For SiGeO4 (P6_3), the pressure giving a lattice parameter c of 8.905 Å, within 0.009 Å, was sought. The runs used PBEsol in SIESTA. Runs were available for 0, 3, 6, 9 and 12 GPa, and only for these.

The run at 9 GPa came first and yielded 8.805 Å.
It is known that pressure usually shortens the lattice parameters. With the value too low, 3 GPa was chosen next and gave 8.902 Å.
This lay close enough to 8.905 Å, and the search was ended after two runs.